The search covers 10 crystals of four elements. The goal is a mean nearest-neighbour distance of 2.87 Å, within 0.03 Å. One by one, candidates get a PBEsol calculation in VASP 6.6.1. We already know the mean atomic mass of all candidates. Here it is.

```
candidate	structure	mean atomic mass (u)
ScTaInAs	Pmmn	103.9
BaSnP2O8	C2/m	37.2
Cu2GeSnO6	R3	41.4
CdSnPbSe3	I4mm	112.5
CoNi2Pd3Si3	I-4m2	64.4
Nb2CrWN4	Fmm2	59.7
Pb5Te2SeS2	R3m	143.4
GaCuTeS	R3m	73.2
ZrVCN	R3m	42.0
GaInSbAs	Cm	95.3
```

Among crystals of four elements, a higher mean atomic mass mostly goes with a larger mean nearest-neighbour distance, according to earlier results. The search uses this to pick the next candidate. Nb2CrWN4 comes first. It gives 2.13 Å. That is too low. So the next crystal should have a higher mean atomic mass. We pick Pb5Te2SeS2, with 143.4 u. It gives 2.85 Å. The result is within the tolerance of the target value. This crystal is the answer.